Determination of the biaxial strain in the (100) plane required for a target volume per atom in Ca3ZnF8 (Cmmm)

The volume per atom of Ca3ZnF8 (Cmmm) was calculated with GPAW 26.7.0 at the PBEsol level for several values of the biaxial strain in the (100) plane, until a value of 14.33 Å³ was reached within 0.04 Å³. The search is limited to the values -3.6, -2.4, -1.2 and 0 %, at which calculations can be performed.

At −2.4 %, a value of 14.08 Å³ was obtained. The value obtained so far was too low. Since stretching a crystal usually gives it more volume, the search moved to 0 %, which gave 14.59 Å³. The target is reached at about −1.2 % according to a straight line through the last two results. At −1.2 %, the closest available setting, 14.34 Å³ was found. The target of 14.33 Å³ is thus met within the tolerance, and the search was concluded after three runs.